# Sr6Li2SbAsO12 (R-3): the biaxial strain in the (11-20) plane for a given band gap

This search looks for the biaxial strain in the (11-20) plane that gives Sr6Li2SbAsO12 (R-3) a band gap of 3.730 eV ± 0.010 eV. The runs are made with r2SCAN in VASP. Results can be obtained at -1.6, -0.8, 0, +0.8 and +1.6 % only.

A first calculation at 0 % yields 3.805 eV. The result lies above the target. The direction is not yet known from a single run. A second run at +1.6 % gives 3.653 eV. Joined by a straight line, the last two runs reach the target at about +0.79 %. So the next run is at +0.8 %, the nearest setting available. It gives 3.729 eV. The result is close enough to the target. No further runs are needed.